Which of 14 films that contain scandium has an ionisation energy of 3.77 eV, within 0.10 eV? The candidates were calculated one at a time with LDA in CP2K to answer this. Before these calculations, all structures were relaxed with PBE.

The following table gathers the band gap of the candidates, taken from earlier calculations.

<table>
<tr><th>candidate</th><th>crystal structure</th><th>film</th><th>band gap (eV)</th></tr>
<tr><td>Sc5AlN6(100)</td><td>C2/m</td><td>6.7 Å</td><td>0.36</td></tr>
<tr><td>Sc4Se2SO3(100)</td><td>C2</td><td>4.4 Å</td><td>1.58</td></tr>
<tr><td>Sc3GaN4(100)</td><td>I4/mmm</td><td>6.7 Å</td><td>0.96</td></tr>
<tr><td>ScAlO3(11-20)</td><td>R3c</td><td>5.1 Å</td><td>3.73</td></tr>
<tr><td>ScAlN2(11-20)</td><td>P3m1</td><td>8.3 Å</td><td>2.14</td></tr>
<tr><td>Sc4InN5(001)</td><td>I4/m</td><td>9.1 Å</td><td>1.10</td></tr>
<tr><td>ScAl3N4(010)</td><td>Cm</td><td>6.5 Å</td><td>2.55</td></tr>
<tr><td>ScZnInO4(11-20)</td><td>R3m</td><td>8.6 Å</td><td>1.62</td></tr>
<tr><td>YScAlN3(100)</td><td>C2/m</td><td>14.4 Å</td><td>0.91</td></tr>
<tr><td>Cs2KScCl6(110)</td><td>Fm-3m</td><td>15.7 Å</td><td>3.63</td></tr>
<tr><td>ScInCdO4(11-20)</td><td>R3m</td><td>3.5 Å</td><td>1.73</td></tr>
<tr><td>ScN(110)</td><td>rock salt</td><td>6.4 Å</td><td>0.88</td></tr>
<tr><td>ScAl2GaN4(110)</td><td>P4mm</td><td>10.7 Å</td><td>0.91</td></tr>
<tr><td>Sc2AlN3(001)</td><td>Immm</td><td>13.9 Å</td><td>0.60</td></tr>
</table>

The choice of candidates was guided by a trend seen earlier for films that contain scandium: where the band gap is larger, the ionisation energy is mostly higher as well.

The first candidate is Cs2KScCl6(110), whose ionisation energy comes out as 6.65 eV. To bring the value down, the search moves to a smaller band gap and takes Sc3GaN4(100) (0.96 eV), which gives 4.28 eV. The two most recent results, joined by a straight line, point to a band gap near 0.39 eV, and Sc5AlN6(100), with 0.36 eV the closest of those left, gives 3.70 eV. The value is close enough to 3.77 eV to identify this crystal as the one sought, after three runs.